This record addresses the following question: at which pressure does the mean nearest-neighbour distance of AlGa2P3 (Cm) reach 2.3214 Å, within 0.0020 Å? The answer is determined by calculations with PBEsol in VASP 6.6.1. Calculations are available only at the following settings: 0, 1, 2, 3 and 4 GPa.

At 0 GPa, the initial calculation yields 2.3552 Å. As pressure usually brings the atoms closer together, and the value obtained so far was too high, the search continued with 1 GPa. The result was 2.3464 Å. On a straight line through the last two results, the target lies at approximately 3.8 GPa. At 4 GPa, the closest available setting, the value is 2.3222 Å. The result is close enough to 2.3214 Å, so no further runs are needed. The search took three runs.